The mean nearest-neighbour distance of AlIn2N3 (Cmc2_1) depends on the biaxial strain in the (100) plane. The setting at which it reaches 1.9874 Å, within 0.0009 Å, is located here by calculations with PBE in VASP 6.6.1. Calculations can be performed only at the following settings: -2.4, -1.6, -0.8 and 0 %.

A first calculation at 0 % yields 1.9980 Å. At this stage the result is too high. It is known that stretching a crystal usually moves its atoms apart, and the search therefore moves to -1.6 %, where the value is 1.9868 Å. The result is thus close enough to the target, and the search is complete after two runs. An interpolation between the runs places the exact value of 1.9874 Å at approximately -1.514 %.